Which of these 10 crystals of space group Pm that contain lead reaches a longitudinal speed of sound of 2.453 km/s within 0.100 km/s? Running them in turn with MACE-MPA-0 in MACE. Mean atomic mass for all candidates, known beforehand:

| candidate | mean atomic mass (u) |
|---|---|
| Si2GeSnPbC3 | 61 |
| Si4Ge3Sn2Pb2C5 | 65 |
| SnPbTeS | 121 |
| Si3Ge2PbN8 | 39 |
| Si4Ge3SnPb3C5 | 71 |
| Ti5NiSiPbB | 60 |
| Si2SnPbO8 | 43 |
| Mg2In2HgPb | 114 |
| Si4Ge3Pb4C5 | 76 |
| CaHfTiPbO6 | 57 |

Earlier results on crystals of space group Pm that contain lead: as the mean atomic mass rises, the longitudinal speed of sound mostly falls. A higher mean atomic mass usually means a lower longitudinal speed of sound. This guides which candidate to try.

Run 1 is Si4Ge3SnPb3C5. Its longitudinal speed of sound comes out at 4.083 km/s. Over target, so higher mean atomic mass next. Candidate Mg2In2HgPb, mean atomic mass 114 u. Result: 2.394 km/s. That matches the target of 2.453 km/s. This is the crystal we looked for.